Finding the biaxial strain in the (0001) plane that gives CrMoS4 (P-6m2) a chosen density

Our question concerns CrMoS4 (P-6m2): which biaxial strain in the (0001) plane yields a density of 4.298 g/cm³ within 0.010 g/cm³? We proceed by running r2SCAN+rVV10 calculations in the unnamed code. Since calculations could be done at -1.2, 0, +1.2 and +2.4 % only, the question must be answered among these values.

A first calculation at 0 % yields 4.451 g/cm³.

The value so far is too high. Since stretching a crystal usually lowers its density, the next setting to try is +1.2 %, which gives 4.369 g/cm³.

Drawing a straight line through the last two results, we expect the target near +2.2 %. We therefore run at +2.4 %, the closest available setting, and obtain 4.293 g/cm³.

That is close enough to 4.298 g/cm³, and the search stops after three runs.